Calculations at the PBEsol level in Quantum ESPRESSO were used to locate the biaxial strain in the (001) plane at which PbTe (rock salt) attains a volume per atom of 33.709 Å³, to within 0.200 Å³. Runs can be carried out only at -1.5, 0, +1.5 and +3 %, with no intermediate settings.

The first run, at +1.5 %, gives 34.279 Å³. With the current value too high, the choice of the next setting follows from the fact that stretching a crystal usually gives it more volume. Accordingly, -1.5 % is calculated next and yields 32.340 Å³. From a straight line through the last two points, the target should lie at roughly +0.6 %. The run at 0 %, the nearest setting available, yields 33.305 Å³. The search ends without a setting inside the tolerance. The neighbouring settings 0 % and +1.5 % give results on either side of 33.709 Å³, and of these, 0 % is the closer, with 33.305 Å³. Linear interpolation between the two gives about +0.6 % for the target.

For completeness, every run discussed in this section is collected in the following table in chronological order.

```
strain (%)  volume per atom (Å³)
1.5                       34.279
-1.5                      32.340
0                         33.305
```